Target: a minimum direct gap of 2.2 eV, within 0.1 eV, among 11 crystals that contain tungsten. Each candidate is calculated in turn with GFN1-xTB in tblite 0.8.0. From earlier calculations, the candidates have the following volumes per atom.

```
candidate	structure	volume per atom (Å³)
WMoSe2S2	P-6m2	18.207
WS2	R3m	16.943
W2SeS3	R3m	17.271
WMoSe4	Pmma	19.334
W2SeS3	Cm	17.321
WMoS4	Cm	17.172
W4Se3S5	P1	17.539
WMo3Se8	P-6m2	19.744
W3MoSe8	Pmm2	19.042
W4Se7S	Pm	18.591
W4SeS7	Cm	17.264
```

In crystals that contain tungsten, earlier results link a larger volume per atom mostly to a smaller minimum direct gap. This trend guides which candidate comes next.

First, WMoSe4 is calculated: 1.4 eV. Too low, so we move to a smaller volume per atom: WMoS4, with 17.172 Å³, gives 1.8 eV. Since the value falls short of the target, WS2 follows, with a smaller volume per atom (16.943 Å³) and a result of 2.2 eV. The result meets the target of 2.2 eV within tolerance, and the search ends with this crystal after three runs.